# Which of the crystals of space group Cm has the wanted effective hole mass?

The goal is an effective hole mass of 0.55 mₑ, within 0.03 mₑ. The candidates are 14 crystals of space group Cm. We calculate them one after the other with PBE, using CP2K 2026.2. The structures used here come from an earlier relaxation with PBEsol, which is another method. The table below shows the band gap for each candidate. These values come from earlier calculations.

| candidate | band gap (eV) |
|---|---|
| YSc3B2N6 | 2.09 |
| AlGa7As5P3 | 0.94 |
| YSc3Al2N6 | 2.10 |
| Sc5AlN6 | 0.70 |
| YScIn2N4 | 1.24 |
| Sc3GaInN5 | 1.06 |
| HfTiN2O | 1.55 |
| YSc3Ga2N6 | 2.01 |
| Ge5Te3S2 | 0.47 |
| GaAl3N4 | 3.57 |
| Zr2HfSi2GeN8 | 0.45 |
| YSc2InN4 | 0.75 |
| Ga3AlAs4 | 0.68 |
| Mn2ZnCdTe4 | 0.32 |

Which candidate comes next? For crystals of space group Cm, earlier results help. A larger band gap there mostly means a larger effective hole mass.

The first candidate is YSc2InN4. The calculation gives 0.42 mₑ. This is too low. So we pick a crystal with a larger band gap: AlGa7As5P3, with 0.94 eV. It gives 0.15 mₑ. Against the rule of thumb, AlGa7As5P3 moves us away from the target. The band gap is clearly not all that counts. The search continues. A larger band gap should bring the value up. So we try YSc3Ga2N6, at 2.01 eV. The result is 0.88 mₑ. From the last two points, a straight line suggests a band gap near 1.53 eV. We take HfTiN2O, which has 1.55 eV. The result is 0.82 mₑ. The value is above the target. So the next crystal should have a smaller band gap. Sc3GaInN5 has 1.06 eV, and it gives 0.50 mₑ. We draw a straight line through the last two results. It points to a band gap of about 1.14 eV. The closest remaining crystal is YScIn2N4 (1.24 eV). Its result is 0.55 mₑ. So this crystal is the one we wanted. We stop.